Goal: find a crystal among 9 crystals that contain lithium with an elastic constant C11 of 49.77 GPa ± 2.00 GPa. Each candidate gets its own PBE+D4 run in CP2K. From earlier calculations, the volume per atom of each candidate is already known:

| candidate | structure | volume per atom (Å³) |
|---|---|---|
| Li4SeS | R-3m | 16.444 |
| LiAu | CsCl type | 14.419 |
| Li2S | antifluorite | 14.930 |
| Li2CdSiSe4 | I-4 | 23.908 |
| BaLiCl3 | cubic perovskite | 22.858 |
| BaLiH3 | cubic perovskite | 12.418 |
| Li2O | antifluorite | 8.086 |
| Li2Se | antifluorite | 17.463 |
| Li2Te | antifluorite | 22.134 |

Earlier results for crystals that contain lithium show that those with a larger volume per atom mostly have a lower elastic constant C11. That guides which candidate to try.

Candidate 1 is Li2O, with an elastic constant C11 of 208.32 GPa. The result is above the target, so the next candidate should have a larger volume per atom. BaLiCl3 has 22.858 Å³ and comes out at 67.89 GPa. Too high. Going to a larger volume per atom, I picked Li2CdSiSe4 (23.908 Å³), which gives 50.83 GPa. This result fits, so this crystal is the answer and the search ends.